Target shear modulus among crystals that contain phosphorus

Using MACE-MPA-0 in MACE, we look through 9 crystals that contain phosphorus one by one for a shear modulus of 29.64 GPa, within 2.00 GPa.

Earlier calculations provide the formation energy for every candidate, shown here.

| candidate | structure | formation energy (eV/atom) |
|---|---|---|
| Ga6As3P2N | P3m1 | -0.2605 |
| YScP2 | P4/mmm | -1.5205 |
| In5As4P | Imm2 | -0.2448 |
| In2AsP | R-3m | -0.0170 |
| Al3Ga3AsP5 | P3m1 | -0.5087 |
| AlGa2PN2 | P3m1 | -0.5377 |
| BPO4 | I-4 | -2.4841 |
| KTiPI | R3m | -0.8169 |
| Al3GaPN3 | P3m1 | -0.9694 |

Previous results for crystals that contain phosphorus point to a trend: a higher formation energy mostly comes with a lower shear modulus. The search follows this trend.

We start with Al3GaPN3, which gives 70.97 GPa.

This is above the target, so we move to a crystal with a higher formation energy, namely In5As4P (-0.2448 eV/atom), which gives 22.25 GPa.

From a straight line through the last two results, the formation energy we want is about -0.3547 eV/atom. The nearest remaining candidate is Ga6As3P2N (-0.2605 eV/atom), giving 29.36 GPa.

With 29.36 GPa, Ga6As3P2N meets the target of 29.64 GPa, after three runs in total.